Selecting from films that contain chlorine by electron affinity

Among 12 films that contain chlorine, we look for an electron affinity of 3.8 eV, within 0.1 eV. The electron affinity of each candidate is calculated in turn, with PBE0@PBE in GPAW. The structures used here had already been relaxed with another method, r2SCAN. Earlier calculations provide the band gap for all candidates, listed here.

| candidate | crystal structure | film | band gap (eV) |
|---|---|---|---|
| KCl(110) | CsCl type | 10.6 Å | 6.25 |
| KClO3(010) | P2_1/m | 8.4 Å | 7.46 |
| AgCl(001) | rock salt | 10.9 Å | 3.36 |
| Na3BrCl2(110) | I4/mmm | 5.7 Å | 6.74 |
| CsClO4(001) | F-43m | 8.1 Å | 8.09 |
| Ba2TlPCl2(11-20) | P-6m2 | 6.6 Å | 1.49 |
| NaCl(001) | rock salt | 8.4 Å | 7.12 |
| Cs2TeCl6(111) | Fm-3m | 6.0 Å | 4.31 |
| BaCl2(001) | Pnma | 4.7 Å | 7.82 |
| RbK2Cl3(010) | Immm | 6.4 Å | 6.79 |
| Rb2SnCl6(111) | Fm-3m | 17.5 Å | 4.77 |
| Li3ICl2(110) | I4/mmm | 13.7 Å | 6.36 |

Among films that contain chlorine, a larger band gap has mostly gone with a smaller electron affinity in earlier results. This tells us where to look first.

Our first calculation is for BaCl2(001), with a result of 1.3 eV. To bring the result up, we pick a crystal with a smaller band gap, namely AgCl(001) at 3.36 eV. The calculation gives 3.8 eV. This crystal meets the target of 3.8 eV within the tolerance, so it is the one we were looking for. The search took two runs.